The task is to find the pressure at which the change in volume per atom of Na2Te (antifluorite) reaches −18.680 %, to within 0.600 %. Calculations with PET-OMAD-S in UPET 0.3.1 are used to answer it. For this study, calculations are possible at 1.5, 3, 4.5 and 6 GPa and at no other setting.

Starting at 1.5 GPa, the value obtained is −6.675 %. Because the first setting was at the edge of the range and its value was too high, the remaining settings all lie in one direction. 3 GPa follows and returns −11.423 %. Still short of the target, though moving towards it. At 6 GPa, further on, the result is −18.267 %. This is within tolerance of the target, so the search ends after three runs.

All calculations referred to above are set out below in the order performed.

| pressure (GPa) | change in volume (%) |
|---|---|
| 1.5 | −6.675 |
| 3 | −11.423 |
| 6 | −18.267 |